## Finding the share of P replaced by N that gives BP (rock salt) a prescribed lattice parameter a

The question to be answered is at which share of P replaced by N the lattice parameter a of BP (rock salt) reaches 3.8093 Å, within 0.0400 Å. It is answered by calculations with GFN1-xTB in tblite 0.8.0. Calculations can be carried out at the following settings only: 0, 25, 75 and 100 %.

A first run is made at 0 %, and a value of 4.3940 Å is obtained. The first run was made at the extreme setting, and the value obtained is too high. Only settings on one side remain, so 25 % is taken next. It gives 4.2286 Å. From a linear estimate based on the last two results, the target should be reached near 88 %. The run is therefore made at 100 %, the closest setting available, and 3.5229 Å is obtained. If the last two points are joined by a straight line, the target is met at roughly 70 %. At 75 %, the nearest setting that can be used, the result is 3.8295 Å. The required value, 3.8093 Å, is reproduced within the tolerance, and the search is concluded.